The question addressed here is what shear strain between [100] and [001] gives Pb2SeS (P4/nmm) a minimum direct gap of 0.809 eV, to within 0.007 eV. Each step is a calculation with HSE06, carried out in VASP. The calculations use structures previously relaxed with a different method, rVV10. The available settings are limited to 0, +0.75, +1.5 and +2.25 %.

The search begins at 0 %, which yields 0.902 eV.

The first run used a setting at one end of the available range, and its value was too high. Only settings on one side therefore remain, and the next is +1.5 %, which gives 0.807 eV.

With 0.807 eV at +1.5 %, the condition is satisfied and the search ends after two runs.